The aim was to find which of 8 crystals that contain iron had a volume per atom of 11.67 Å³, within 0.10 Å³. The volume per atom was calculated with PBE+U in VASP, one candidate at a time.

The known values of mean atomic mass for the candidates were:

| candidate | mean atomic mass (u) |
|---|---|
| FeNiAg2O4 (C2/c) | 49.3 |
| Na2Fe2Bi2O7 (P-3m1) | 52.9 |
| Rb3FeNi2F9 (P6_3/mmc) | 40.0 |
| ScFeAg2F7 (Imma) | 40.9 |
| Ba2FeRuO6 (P-3m1) | 52.8 |
| NaFe4Ag3F12 (Pm) | 39.9 |
| Fe3Cu2SbO8 (R-3m) | 38.9 |
| MnGaFeO4 (Imma) | 34.9 |

Among crystals that contain iron, a higher mean atomic mass had mostly gone with a larger volume per atom in earlier results, and the candidates were chosen accordingly. First, NaFe4Ag3F12 was calculated, giving 13.44 Å³. This was too high, so a crystal with a lower mean atomic mass came next: MnGaFeO4, with 34.9 u. It gave 11.39 Å³. A result that low called for a higher mean atomic mass. The next candidate, Fe3Cu2SbO8, with a mean atomic mass of 38.9 u, gave 11.66 Å³. With this result, the crystal that had been sought was found after three runs.